Ga2Cu2Se3S (C2): adjusting the pressure to match a given lattice parameter a

Let us find the pressure at which Ga2Cu2Se3S (C2) reaches a lattice parameter a of 12.08 Å, to within 0.01 Å. We try settings one at a time, calculating each with the unnamed code at the r2SCAN level. For this exercise, a calculation can be done at 0, 1, 2, 3 and 4 GPa, but not in between or beyond these values.

At 0 GPa, the first calculation gives 12.23 Å. So far the result is too high. Here it helps that pressure usually shortens the lattice parameters. Following that, we move to 2 GPa, which gives 12.13 Å. Using a linear estimate through the last two points gives about 3.0 GPa. The nearest setting is 3 GPa, and there the value is 12.08 Å. This meets the target of 12.08 Å within the tolerance, which took three runs in all.